The aim is to determine at which biaxial strain in the (001) plane the density of Ba2Mn2BiSb3 (I4mm) reaches 6.15 g/cm³, within 0.02 g/cm³. This is addressed with calculations at the PET-OMat-S level in UPET 0.3.1. Calculations are available only at -3, -1.5, 0, +1.5 and +3 %.

A first calculation at 0 % yields 6.34 g/cm³. Stretching a crystal usually lowers its density, as is known. As the value so far is too high, the search continues with +3 %, which produces 6.16 g/cm³. With this result inside the tolerance, the search is complete after two runs.